The thickness of a film with (010) faces is varied until the calculated band gap of Cd4SeS3 (Cm) comes within 0.1 eV of 1.4 eV. All runs use LDA in VASP 6.6.1. These calculations used structures relaxed in advance with PBE. Runs are restricted to the settings 4.2, 6.4, 8.5 and 10.6 Å.

The search begins at 8.5 Å, where the result is 1.6 eV. With the value too high and the trend unknown, the next run is placed at 10.6 Å, giving 1.4 eV. This satisfies the tolerance. In total the search comprised two runs.